Search over biaxial strain in the (100) plane for a wanted strain normal to the plane in Fe7Ni (Pmmm)

Goal: the biaxial strain in the (100) plane at which Fe7Ni (Pmmm) has a strain normal to the plane of -2.8 %, within 0.3 %. Calculations with EAM in LAMMPS 22 Jul 2025. Settings other than -2, -1, +1 and +2 % cannot be run.

Beginning at -1 %: 1.2 %. So far the value is too high. It is known that a crystal that is stretched in a plane usually gets thinner across it, so the next run uses +2 % and gives -2.7 %. That meets the target of -2.8 % within tolerance after two runs. Search complete.